A wanted change in volume per atom sought among indium-doped crystals

Calculations with GFN1-xTB in tblite are made for one candidate at a time, to find which of 15 indium-doped crystals has a change in volume per atom of 1.522 % within 0.100 %. The table below lists the distance to the site's neighbours of the candidates as known from earlier calculations.

```
candidate    crystal structure                                                             defect  mean distance to neighbours (Å)
Al3Ga2As5                  R3m                                         In-doped, cell of 30 atoms                           2.6507
SiC                       Imm2                                         In-doped, cell of 30 atoms                           2.4981
Al5B2As5P2                 R3m                                         In-doped, cell of 42 atoms                           2.5986
TiS2                  I4_1/amd                                         In-doped, cell of 24 atoms                           2.5507
Si                    I4_1/amd  In-doped, +1% biaxial strain in the (001) plane, cell of 54 atoms                           2.6604
GaAs                      Pa-3                                         In-doped, cell of 32 atoms                           2.6917
Ge5Sn3                    P3m1                                         In-doped, cell of 32 atoms                           2.6678
SiGe5C2                  P-42m                                         In-doped, cell of 32 atoms                           2.6113
Al6As5P                   P3m1                                         In-doped, cell of 36 atoms                           2.6592
Ge5Sn                     P3m1                                         In-doped, cell of 24 atoms                           2.6728
SiGe3                     P3m1                                         In-doped, cell of 32 atoms                           2.6772
Al3Ga4As5P2                R3m                                         In-doped, cell of 42 atoms                           2.6443
CdPb3Te4                  R-3m                                         In-doped, cell of 32 atoms                           3.1396
GeSiC2                     R3m                                         In-doped, cell of 28 atoms                           2.2463
Ge3Sn                    P-3m1                                         In-doped, cell of 32 atoms                           2.6857
```

The choice is guided by earlier results for indium-doped crystals, in which those with a larger distance to the site's neighbours mostly have a smaller change in volume per atom.

The search starts with In-doped GaAs, giving -0.613 %. Too low a value is obtained, so the search moves to a smaller distance to the site's neighbours. For In-doped SiC, with 2.4981 Å, the result is 1.479 %. The crystal sought is thus found after two runs.